This section determines the biaxial strain in the (10-10) plane that gives Al2O3 (R-3c) a density of 4.115 g/cm³, within 0.007 g/cm³, from PET-MAD-S 1.6 calculations in UPET. The available settings are limited to -2.4, -1.6, -0.8 and 0 %.

The search begins at 0 %, which gives 3.978 g/cm³. The current value is too low. Since stretching a crystal usually lowers its density, the next run uses -1.6 % and gives 4.071 g/cm³.

A straight line through the last two runs reaches the target at about -2.36 %. The nearest available setting is -2.4 %, which gives 4.117 g/cm³. This value is within the tolerance, which ends the search.